For NbInO4 (P-4m2), we ask which pressure gives a lattice parameter c of 5.3548 Å, with a tolerance of 0.0050 Å, and answer it with PBEsol runs in VASP 6.6.1. Runs can be performed at 0, 2, 4 and 6 GPa, but not at any intermediate setting.

Starting at 0 GPa, we obtain 5.4491 Å. So far the value is too high. We know that pressure usually shortens the lattice parameters, so the search continues with 2 GPa and obtains 5.4144 Å.

Drawing a straight line through the latest two points puts the target near 5.4 GPa. At 6 GPa, the closest setting, the result is 5.3531 Å. This is within the tolerance, so the search ends here after three runs.